The mean nearest-neighbour distance of Bi2Te2Se (single layer) should come to 3.0156 Å, within 0.0009 Å. The question is which biaxial strain in its plane achieves this. Runs with LDA in GPAW are used to find out. Only -0.75, 0, +0.75 and +1.5 % can be used. Other settings are not available for runs.

At 0 %, the first calculation gives 3.0094 Å.

So far the result is too low. Since stretching a crystal usually moves its atoms apart, the search moves to +1.5 %. That run gives 3.0220 Å.

The last two runs define a straight line. It meets the target near +0.74 %. The run is made at +0.75 %, the nearest setting, and gives 3.0157 Å.

The result meets the target of 3.0156 Å within the tolerance. The search stops after three runs.

The table lists all runs described above. They appear in the order they were made.

| strain (%) | mean nearest-neighbour distance (Å) |
|---|---|
| 0 | 3.0094 |
| 1.5 | 3.0220 |
| 0.75 | 3.0157 |